Looking through crystals that contain lithium for a set value of exciton binding energy

The question is which of 8 crystals that contain lithium has an exciton binding energy of 1.00 eV, to within 0.01 eV. The exciton binding energy is calculated for one candidate at a time with HSE06+BSE in VASP 6.6.1. The crystal structures had been relaxed beforehand with HSE06.

The energy of the first bright exciton of each candidate is known from earlier calculations:

\begin{tabular}{lrr}
\hline
candidate & structure & first bright exciton (eV) \\
\hline
Li6PClO5 & F-43m & 6.32 \\
Li6PBrO5 & F-43m & 6.25 \\
Li6I3N & P-3m1 & 2.77 \\
Li6NCl3 & P-3m1 & 2.86 \\
Li6Br3N & P-3m1 & 2.68 \\
LiTa2AgO6 & R3 & 3.62 \\
Li6PIO5 & F-43m & 6.23 \\
LiNb2AgO6 & R3 & 3.41 \\
\hline
\end{tabular}

The choice is steered by earlier results for crystals that contain lithium, in which energy of the first bright exciton and exciton binding energy mostly rise together, a higher energy of the first bright exciton going with a larger exciton binding energy. Starting with LiNb2AgO6: 0.52 eV. Since that is too low, Li6PClO5 is run next for its higher energy of the first bright exciton (6.32 eV). It gives 1.00 eV. Li6PClO5 meets the target with 1.00 eV, after two runs in all.